Find which of 12 crystals of space group Cm that contain bismuth has a Debye temperature within 8.0 K of 189.8 K. Each candidate is calculated in turn, using PET-OMat-S in UPET. For reference, earlier calculations provide the volume per atom of every candidate:

| candidate | volume per atom (Å³) |
|---|---|
| Sn2Bi2Se5 | 30.530 |
| Al3Ga3Bi2N4 | 16.194 |
| In5BiSb4 | 37.258 |
| Ni3Sn2Bi2 | 19.747 |
| Al3Ga3Bi2SbAs3 | 27.721 |
| Al4BiSb3 | 31.058 |
| Ge2BiSb3Te8 | 31.339 |
| TaNbBi2 | 23.348 |
| Ga4Bi2AsP | 27.820 |
| TaBiSe4 | 29.789 |
| Bi2Sb2Te3Se3 | 33.486 |
| AlB3Bi2As2 | 19.741 |

In earlier results for crystals of space group Cm that contain bismuth, the volume per atom and Debye temperature mostly move in opposite directions, a larger volume per atom going with a lower Debye temperature. This shapes the choice. The first candidate is TaBiSe4. Its Debye temperature comes out at 114.4 K. Too low. We therefore take TaNbBi2, whose volume per atom is smaller (23.348 Å³), and obtain 188.0 K. That matches the target within the tolerance, and the search is complete after two runs.